The minimum direct gap of Ba2SrO3 (P-3m1) is to be brought to 2.548 eV, within 0.008 eV. The required pressure is found by runs with TPSS, done in Quantum ESPRESSO. A separate method, PBE, was used earlier to relax the structures. Only the settings 0, 1, 2, 3 and 4 GPa are available for runs.

The first run is made at 1 GPa. It gives 2.584 eV. Too high a value is obtained. One run does not show the direction. A second run is therefore made at 0 GPa, with 2.622 eV.

The last two runs are joined by a straight line. It meets the target at about 1.9 GPa. At 2 GPa, the nearest setting, 2.545 eV is found. The target of 2.548 eV is therefore reached within the tolerance. The search stops here.